The aim of this search is to find which of 12 crystals that contain oxygen has a band gap of 5.50 eV, within 0.20 eV. The band gap is calculated for one candidate at a time with PBE in GPAW 26.7.0 with local orbitals. The geometries were not relaxed in the present calculations. They had been relaxed earlier with LDA. The search can draw on the mean atomic mass, which is known for each candidate and listed below.

| candidate | mean atomic mass (u) |
|---|---|
| TaPb2BiO6 (Fm-3m) | 90 |
| Si2N2O (Cmc2_1) | 20 |
| ZrHfO4 (P2_1/c) | 56 |
| BaSrTi2O6 (Cm) | 42 |
| Si3SnO8 (R3m) | 28 |
| Li2TaNbO6 (C2/m) | 38 |
| CdO (zinc blende) | 64 |
| SiO2 (C222_1) | 20 |
| BaCaTi2O6 (Amm2) | 37 |
| Ba2SrCaTi4O12 (Imm2) | 39 |
| Li2TaNbO6 (C2) | 38 |
| Li2TaNbO6 (C2/c) | 38 |

Within crystals that contain oxygen, earlier results suggest that the band gap is mostly smaller where the mean atomic mass is higher. The candidates are chosen with this in mind. The first candidate is Si3SnO8, whose band gap comes out as 3.43 eV. The last result is too low, so a crystal with a lower mean atomic mass was taken next: Si2N2O, with a mean atomic mass of 20 u. It gave 5.37 eV. The result matches the target of 5.50 eV, so this is the crystal that was looked for.